The goal here is to find, among 14 crystals of four elements, one with an effective electron mass of 0.472 mₑ, within 0.050 mₑ. Candidates were calculated one after another with PBE+U in GPAW. Structures were relaxed with PBE first, and the properties were then calculated on those fixed structures with a different method. For reference, here is the band gap of every candidate, taken from previous calculations.

```
candidate           band gap (eV)
AlInCu2O4 (P-3m1)           0.781
NaZr2CoCl11 (C2/m)          2.254
MnZnSO (P3m1)               0.631
AlGaCu2O4 (P-3m1)           1.396
Cs2VBiO4 (C2)               1.688
Li3SbAs2O6 (C2/m)           0.598
TaNbCu2O6 (R3)              1.096
GaInCu2O4 (P-3m1)           0.429
AgMo2BiO8 (I-4)             2.095
TaNbAg2O6 (R3)              1.994
Cs2BiPO4 (C2)               1.865
MgCd2SnO4 (Pmm2)            0.901
Cs2BiAsO4 (C2)              2.329
ScAlCu2O4 (P-3m1)           1.992
```

Among crystals of four elements, a larger band gap has mostly gone with a larger effective electron mass in earlier results, and the search uses this.

The first candidate is MnZnSO, whose effective electron mass comes out at 0.158 mₑ. That is too low, so a crystal with a larger band gap comes next: TaNbCu2O6, with a band gap of 1.096 eV. It gives 0.666 mₑ. Drawing a straight line through the two most recent results gives a band gap of roughly 0.918 eV. Among those left, MgCd2SnO4 (0.901 eV) is nearest, and its result is 0.616 mₑ. Above the target, so the search turns to a smaller band gap. For AlInCu2O4, with a band gap of 0.781 eV, the result is 0.457 mₑ. That matches the target of 0.472 mₑ, and the search ends with this crystal.